**Finding the pressure that gives YAlInN3 (I4mm) a chosen band gap**

We seek the pressure at which YAlInN3 (I4mm) has a band gap of 1.078 eV, to within 0.005 eV. The answer comes from PBE calculations run in Quantum ESPRESSO. The geometries used here come from an earlier relaxation with PBEsol. Calculations are available only at 0, 2.5, 5, 7.5 and 10 GPa.

The initial run is made at 7.5 GPa and gives 1.023 eV. This value is too low. One run does not show which way to move, so a second run is made at 5 GPa. It gives 1.051 eV. The last two runs define a straight line that meets the target at roughly 2.6 GPa. The setting 2.5 GPa lies closest to this. It gives 1.079 eV. The target of 1.078 eV is thus met within the tolerance. The search ends after three runs.